**Electron affinity across films that contain sulfur: a targeted search**

Aim: to find which of 9 films that contain sulfur has an electron affinity of 4.886 eV, within 0.070 eV. The electron affinity is calculated with LDA in PySCF, one candidate at a time. The crystal structures had been relaxed beforehand with r2SCAN.

The table below lists the band gap of each candidate, taken from earlier calculations.

\begin{tabular}{lrrr}
\hline
candidate & crystal structure & film & band gap (eV) \\
\hline
Ag2S(100) & P4\_32\_12 & 4.5 Å & 0.430 \\
K4HfCS6(010) & Imm2 & 5.7 Å & 1.888 \\
KInS2(11-20) & R-3m & 5.8 Å & 1.462 \\
Pb7SeS6(100) & C2/m & 8.6 Å & 0.552 \\
KBiS2(11-20) & R-3m & 6.1 Å & 0.736 \\
Cd2SeS(100) & P4/nmm & 4.0 Å & 0.795 \\
Cd3SeS2(110) & Cmc2\_1 & 18.8 Å & 1.113 \\
Pb2SeS(100) & P4/nmm & 4.2 Å & 1.452 \\
HfSnS4(110) & Imma & 10.3 Å & 0.971 \\
\hline
\end{tabular}

For films that contain sulfur, previous results show that the electron affinity is mostly smaller where the band gap is larger. The next candidate is chosen with this in mind.

The search starts with HfSnS4(110), which gives 5.448 eV. Too high. Moving to a larger band gap, the search takes Cd3SeS2(110), whose band gap is 1.113 eV, and obtains 4.878 eV. This is the crystal that was sought, and the search ends.